The search covers 11 crystals of space group Cmmm, with the goal of a density of 4.1 g/cm³ to within 0.1 g/cm³. Candidates are calculated one by one with rev-vdW-DF2 as implemented in Quantum ESPRESSO.

The table lists each candidate together with its mean atomic mass, which is already known.

| candidate | mean atomic mass (u) |
|---|---|
| BeCdH2F2 | 27 |
| AuAsF4 | 58 |
| BiSbO4 | 66 |
| GaAuH4 | 45 |
| Te | 128 |
| AuBiF4 | 80 |
| TlAuH4 | 68 |
| AuSbF4 | 66 |
| CuBiH4 | 46 |
| HfAg2MoF12 | 45 |
| NbGaF8 | 31 |

In earlier results for crystals of space group Cmmm, those with a higher mean atomic mass mostly had a higher density. The search relies on this trend when choosing candidates. The search begins with GaAuH4, and the calculation gives 6.5 g/cm³. The value exceeds the target. The next choice is BeCdH2F2, which has a lower mean atomic mass of 27 u, and the calculation gives 3.6 g/cm³. Drawing a straight line through the two most recent results points to a mean atomic mass near 30 u. Among the crystals left, NbGaF8, at 31 u, is nearest, and its result is 4.0 g/cm³. That result is within the tolerance, so this is the crystal that was sought.